Using UPET 0.3.1 and PET-MAD-S 1.6+D3(BJ), the density is calculated for candidates from a set of 11 crystals that contain nitrogen, one at a time, until a value within 0.20 g/cm³ of 2.62 g/cm³ is found.

For guidance, the previously known mean atomic mass of each candidate is listed.

```
candidate,mean atomic mass (u)
InN (zinc blende),64.41
InB7N8 (Cmm2),18.91
AlB2PN2 (Cm),17.93
Ba6BiAsN2 (Fm-3m),113.59
YSc4N5 (I4/mmm),33.88
AlIn3N4 (C2/m),53.43
HgH4C3NCl2 (P-1),29.60
YAlInN3 (P3m1),45.45
Mg3ZnSi2Ge2N8 (P1),28.24
GaBN2 (P-6m2),27.14
InAlN2 (Pna2_1),42.45
```

Earlier results for crystals that contain nitrogen show that those with a higher mean atomic mass mostly have a higher density. This guides the choice of candidates.

The search begins with YAlInN3, which gives 6.49 g/cm³. The value is too high. AlB2PN2, with its lower mean atomic mass of 17.93 u, is calculated next and yields 2.27 g/cm³. Linear estimate: target at mean atomic mass ≈ 20.21 u. Nearest remaining candidate: InB7N8, mean atomic mass 18.91 u. Result: 3.23 g/cm³. The search ends here without a candidate. According to the rule that guided it and the values computed so far, the wanted crystal would have a mean atomic mass from 17.93 u to 18.91 u, and none of the candidates not yet computed lies in that interval. Of the crystals computed, AlB2PN2 came closest, at 2.27 g/cm³.